Finding the thickness of a hydrogen-capped film with (111) faces that gives Ge (diamond) a target ionisation energy

For Ge (diamond), find the thickness of a hydrogen-capped film with (111) faces that gives an ionisation energy of 4.65 eV, to within 0.01 eV. You compute each setting with PBEsol in VASP 6.6.1. You start from structures that were already relaxed with PBE. Only the settings 6.7, 10, 13.3 and 16.6 Å are available for runs.

The first run, at 16.6 Å, gives 4.39 eV. Since the first run sits at an end of the available range and falls short of the target, the search continues on the one side that is left. The next run uses 10 Å and gives 4.51 eV. That step helps but falls short, so you go on to 6.7 Å, which yields 4.65 eV. This lies within the tolerance, so the search stops.